The question is which pressure brings the minimum optical phonon frequency of MnGa (P4/mmm) to 206.25 cm⁻¹, within 1.00 cm⁻¹. Calculations with PBE in GPAW answer it. The set of possible settings is limited to 0, 3, 6 and 9 GPa.

First setting: 3 GPa. Result: 190.87 cm⁻¹. This undershoots the target. A second setting, 9 GPa, tests the direction. The result is 206.04 cm⁻¹. The target is met at 9 GPa, with 206.04 cm⁻¹. In total, two runs were needed.